The aim is to find the pressure at which ZnS (zinc blende) has a density of 4.28 g/cm³, to within 0.01 g/cm³. The runs use PBEsol in VASP. The settings available for the runs are 0, 1.5, 3 and 6 GPa, and no others.

The first run, at 0 GPa, gives 4.21 g/cm³. Because pressure raises the density and the current value is too low, the next setting to try is 1.5 GPa. This yields 4.28 g/cm³. The result matches the target within the tolerance, so we stop here.